# Identifying, among crystals of the CdI2 type that contain cobalt, a crystal of given density of states near the Fermi level

This search looks for a crystal with a density of states near the Fermi level of 0.58 states/eV per atom, within 0.04 states/eV per atom, among 14 crystals of the CdI2 type that contain cobalt. Each candidate is calculated separately with PBE as implemented in VASP. The mean atomic mass of each candidate is already known and is listed below.

```
candidate  mean atomic mass (u)
CoCu2                      62.0
CoIr2                     147.8
Co2Ir                     103.4
Mg2Co                      35.8
Co2Rh                      73.6
Co2Ru                      73.0
FeCo2                      57.9
Al2Co                      37.6
CoRu2                      87.0
Co2Ag                      75.2
Co2W                      100.6
Co2Cu                      60.5
Ti2Co                      51.6
Co2Pd                      74.8
```

For crystals of the CdI2 type that contain cobalt, earlier results indicate that the density of states near the Fermi level is mostly higher where the mean atomic mass is higher. This trend is used to select the next candidate. For the first candidate, Co2Ag, the density of states near the Fermi level comes out as 0.69 states/eV per atom. As the result lies above the target, Co2Cu is chosen next for its lower mean atomic mass of 60.5 u. It yields 0.72 states/eV per atom. The value for Co2Cu runs counter to the rule of thumb and moves away from the target. Factors other than the mean atomic mass evidently contribute, and further candidates are examined. Since the value exceeds the target, the search moves to a lower mean atomic mass and takes Ti2Co (51.6 u). Its result is 1.20 states/eV per atom. Contrary to expectation from the mean atomic mass, the result for Ti2Co is further from the target. The search proceeds with the remaining candidates. Since the value exceeds the target, the search moves to a lower mean atomic mass and takes Mg2Co (35.8 u). Its result is 0.57 states/eV per atom. This meets the target within the tolerance, and the crystal sought is thus identified.